Using the unnamed code with r2SCAN, we search for the biaxial strain in the (010) plane giving MoB (Cmcm) a Fermi velocity of 6.14 ×10⁵ m/s, within 0.01 ×10⁵ m/s. Runs can only be done at -0.5, 0, +0.5 and +1 %.

Starting at 0 %, the calculation yields 6.10 ×10⁵ m/s. Since the result falls short and a single run cannot show the direction, we probe +0.5 %. The result is 6.07 ×10⁵ m/s. From a straight line through the two latest results, the target should lie near -0.67 %. The closest setting, -0.5 %, gives 6.14 ×10⁵ m/s. That is close enough to the target of 6.14 ×10⁵ m/s, and the search stops here.